I wanted to find the strain along [001] under uniaxial stress at which Ba2S3 (I4_1md) has a static permittivity of 15.10 (tolerance 0.05), so I ran VASP 6.6.1 with PBEsol at several settings. Of all the settings, only 0, +1.5, +3 and +4.5 % are open to me for runs.

The first calculation was at 0 %. It came out at 14.31.

The value from my first run was too low, and that run had used the last setting available in that direction. That left one side only, so I tried +1.5 % and got 14.67.

A linear estimate from the two latest runs gives about +3.3 %. The nearest available setting is +3 %, and there the result was 15.07.

This is close enough to 15.10, and the search ended with that run.